Among 8 crystals that contain nitrogen, we look for a bulk modulus of 86.0 GPa, within 6.0 GPa. One candidate at a time, PBEsol calculations in the unnamed plane-wave code give the bulk modulus.

The table below lists the formation energy of each candidate from earlier calculations.

```
candidate,formation energy (eV/atom)
ZrTi2N2O (I4mm),-2.07
GaIn3As2N2 (P-4m2),0.06
Ga6PN5 (P3m1),-0.42
Ti2Ta2VN5 (P-6m2),-1.41
Si2SnN4 (Pm),-0.58
HfNbN2 (Pmm2),-1.39
Ca3ZrHf2N6 (C2/m),-1.69
HfCdN2 (P3m1),-0.85
```

The choice of candidates follows earlier results for crystals that contain nitrogen, in which those with a higher formation energy mostly show a lower bulk modulus.

For Ca3ZrHf2N6, the first candidate, we get 178.2 GPa.

The result is too high. Next comes HfCdN2, whose formation energy is higher at −0.85 eV/atom, and it yields 180.5 GPa.

The result for HfCdN2 runs against the rule of thumb, so other factors besides the formation energy play a part. We need a lower result, so we take GaIn3As2N2, with a higher formation energy of 0.06 eV/atom. The calculation gives 87.4 GPa.

This crystal meets the target of 86.0 GPa, so the search ends after three runs.